I want to know at which biaxial strain in the (10-10) plane the mean nearest-neighbour distance of Ti8Al4CN3 (P-3m1) comes to 2.279 Å, within 0.001 Å. To find out, I run PBE calculations in Quantum ESPRESSO. The settings at which I am able to carry out runs are -0.75, 0, +0.75 and +1.5 %.

At 0 % the calculation gives 2.277 Å. My result is too low at this point. Since stretching a crystal usually moves its atoms apart, the next setting should be +1.5 %. It gives 2.283 Å. If I draw a straight line through the last two results, it meets the target near +0.50 %. I run the closest available setting, +0.75 %, and obtain 2.280 Å. The result is close enough to the target, so I end the search after three runs.